We looked for the biaxial strain in the (010) plane at which the mean nearest-neighbour distance of Fe3RuW2 (Ama2) comes to 2.465 Å, allowing a tolerance of 0.001 Å. Each run used MACE-MPA-0 in MACE 0.3.16. Calculations are available only at the following settings: -1, -0.5, 0, +0.5 and +1 %.

At 0 %, the starting point, the result is 2.478 Å. The value so far is too high. Since stretching a crystal usually moves its atoms apart, the next setting to try is -1 %, which gives 2.465 Å. This is within the tolerance of the target, so the search stops here after two runs.